The density of crystals that contain hafnium and the search for a target value

Which of 11 crystals that contain hafnium has a density of 9.369 g/cm³, within 0.300 g/cm³? To answer this, candidates are calculated one after another with PET-OMAD-S in UPET 0.3.1. The mean atomic mass is already known for each candidate and is listed in the table below.

```
candidate	mean atomic mass (u)
HfTi2Si3C6 (Cm)	36
HfSi5Ge6 (P-4m2)	63
Hf3Ge2 (P6_3/mmc)	136
HfVSiGe (Pmm2)	83
HfTiO4 (P4/nbm)	48
HfMoC (P3m1)	95
HfTaC2 (R3m)	96
Hf2SiC (Pmc2_1)	99
Hf3N4 (I-43d)	84
ZrHfC2 (P4/nmm)	73
HfSnSe (P4/nmm)	125
```

Among crystals that contain hafnium, a higher mean atomic mass has mostly come with a higher density in earlier results. The search used this to decide which candidate to try.

Starting with Hf2SiC, the calculated density is 11.876 g/cm³. Too high, so a crystal with a lower mean atomic mass is tried: HfSi5Ge6, at 63 u, which gives 4.705 g/cm³. A linear estimate from the last two results points to a mean atomic mass of about 86 u. The closest remaining candidate is Hf3N4, with 84 u, which gives 9.336 g/cm³. The target is met by Hf3N4, with 9.336 g/cm³. The search took three runs.